To find a crystal with a band gap of 6.8 eV within 0.2 eV among 13 crystals of space group P-1, candidates are calculated one after another with r2SCAN in GPAW 26.7.0. Each candidate comes with a known mean atomic mass, listed here.

| candidate | mean atomic mass (u) |
|---|---|
| Zn2PHO5 | 27 |
| Zr7P4O8 | 47 |
| CaGe2O5 | 33 |
| In2PO5 | 43 |
| Al2SiO5 | 20 |
| AlAgPt2F12 | 47 |
| AlAuPt2F12 | 53 |
| AlCuPt2F12 | 44 |
| Hf2NbVN4 | 70 |
| Zr7As4O8 | 56 |
| WSnTe2Se2 | 119 |
| NaAs3H2O9 | 26 |
| Rb4SiO4 | 48 |

Among crystals of space group P-1, a higher mean atomic mass mostly goes with a smaller band gap, according to earlier results. The search uses this trend to pick the next candidate.

1. First, Zr7P4O8 is calculated, giving a band gap of 0.8 eV.
2. The next candidate, Al2SiO5, has a lower mean atomic mass of 20 u, chosen because the last result was too low. Its result is 6.7 eV.

This is the crystal that matches 6.8 eV, found after two runs.